I searched 14 crystals that contain iron for one with a formation energy of -0.6991 eV/atom, allowing 0.1000 eV/atom either way. The formation energy of each candidate came from a separate PBE calculation in the unnamed code. What we did know from the start is the mean atomic mass of each crystal:

```
candidate           structure  mean atomic mass (u)
Hf2FeCuO6                  R3                    57
Cd3FeO4                  Fmmm                    57
FeAuSeO                P4/nmm                    87
Fe2Ni5Cu                 Pmmm                    59
FeCo2Au4                 R-3m                   137
YFeO3        cubic perovskite                    39
MnFe2Co7Pt2              Pmm2                    81
Mn2Fe2Ni                 Fmm2                    56
Mn3FeP4                    Pm                    43
V2MnFe                 P4/mmm                    53
InFe2Co                P4/mmm                    71
FeNi4Au2                 R-3m                    98
La2FeCoSi2              P-4m2                    75
FeCo                CsCl type                    57
```

For crystals that contain iron, earlier results suggest a trend: the mean atomic mass and the formation energy tend to rise together, so those with a higher mean atomic mass mostly have a higher formation energy. This guides which one to pick.

The first candidate is YFeO3, and its formation energy comes out at -2.1774 eV/atom. This is less than the target, which points toward a higher mean atomic mass. FeAuSeO, with 87 u, gives -0.2531 eV/atom. The last two results, joined by a straight line, reach the target at a mean atomic mass near 76 u. La2FeCoSi2 is the nearest remaining candidate, at 75 u, and comes out at -0.6445 eV/atom. This is close enough to the target of -0.6991 eV/atom, so the search ends here, after three runs.